The mean nearest-neighbour distance of crystals of four elements and the search for a wanted value

The task is to find one of 10 crystals of four elements whose mean nearest-neighbour distance is 2.8065 Å, within 0.0400 Å. The mean nearest-neighbour distance is obtained from calculations with PBEsol in GPAW, made for a single candidate at a time.

The mean atomic mass is already known for every candidate and is listed in the table below.

| candidate | mean atomic mass (u) |
|---|---|
| Cs2InAgI6 (Fm-3m) | 125.0 |
| BaHfPCl (R3m) | 95.6 |
| InCuW2O8 (C2/c) | 56.2 |
| Sr3Sc2TiO9 (P-3m1) | 36.3 |
| YTiAl2O6 (R32) | 28.7 |
| ZrSi4Ge2C3 (P3m1) | 38.5 |
| MnCoNiPd (P4mm) | 69.7 |
| Si2Ge4SnPb (Fmm2) | 84.1 |
| Sn4TeSe4S3 (P3m1) | 84.5 |
| NaZr2CoF11 (C2/m) | 31.6 |

Among crystals of four elements, a higher mean atomic mass has mostly gone together with a larger mean nearest-neighbour distance in earlier results. The search makes use of this tendency.

Taking NaZr2CoF11 as the first candidate, we obtain a mean nearest-neighbour distance of 2.0340 Å.

Since the result falls short of the target, we turn to a higher mean atomic mass and take Si2Ge4SnPb, with 84.1 u, which gives 2.5035 Å.

On a linear estimate from the last two results, the target corresponds to a mean atomic mass of roughly 118.0 u. The closest remaining candidate is Cs2InAgI6, at 125.0 u, which yields 3.1706 Å.

Joining the last two results by a straight line suggests a mean atomic mass of about 102.7 u for the target. Among the crystals not yet calculated, BaHfPCl, with 95.6 u, lies nearest, and its result is 2.7321 Å.

The search ends after four runs without a crystal that meets the requirement. Both the values obtained and the guiding rule indicate that a mean atomic mass between 95.6 u and 125.0 u would be needed, yet no untried candidate has a mean atomic mass in that range. Of the crystals examined, BaHfPCl came nearest, with 2.7321 Å.